## Mg2AlAgSe4 (I-42m) and the biaxial strain in the (001) plane needed for a target band gap

To find where the band gap of Mg2AlAgSe4 (I-42m) comes to 2.237 eV, within 0.007 eV, we vary the biaxial strain in the (001) plane and calculate each setting with r2SCAN in the unnamed code. Only the settings 0, +0.8, +1.6 and +2.4 % are available for calculation.

The search opens at 0 % with a result of 2.380 eV. The search starts at an extreme setting, and the value there is too high. That leaves only one direction to go. Setting +0.8 % comes next and yields 2.332 eV. A straight line through the last two runs reaches the target at about +2.38 %. The nearest available setting is +2.4 %, and it gives 2.242 eV. That meets the target of 2.237 eV within the tolerance, so no further runs are needed.